Searching among crystals that contain germanium for a crystal with a chosen elastic constant C33

The aim is to find which of 11 crystals that contain germanium has an elastic constant C33 of 631.72 GPa, within 7.00 GPa, calculating one candidate at a time with PBE in GPAW. Listed here is volume per atom for the candidates, as found in earlier calculations.

| candidate | volume per atom (Å³) |
|---|---|
| GeSnTeSe (R3m) | 28.158 |
| SiGeC6 (P-4m2) | 8.415 |
| Si7Ge5 (P3m1) | 21.816 |
| NaGe2 (CdI2 type) | 24.398 |
| SiGe3Sn2 (P3m1) | 27.207 |
| TaGe (I4_1md) | 18.124 |
| CeCuAgGe2 (I-4m2) | 19.281 |
| Ge3TeS2 (P-3m1) | 22.182 |
| ZnGeP2 (I-42d) | 20.555 |
| Si5Ge (P3m1) | 21.021 |
| Si2Ge3Sn (P3m1) | 24.561 |

For crystals that contain germanium, earlier results indicate that elastic constant C33 mostly falls where volume per atom is larger. The search uses this to pick candidates.

The first candidate is Si7Ge5, with an elastic constant C33 of 183.04 GPa. Since the result is too low, SiGeC6 is chosen next for its smaller volume per atom of 8.415 Å³, and it gives 635.88 GPa. With this result the crystal that was looked for has been found.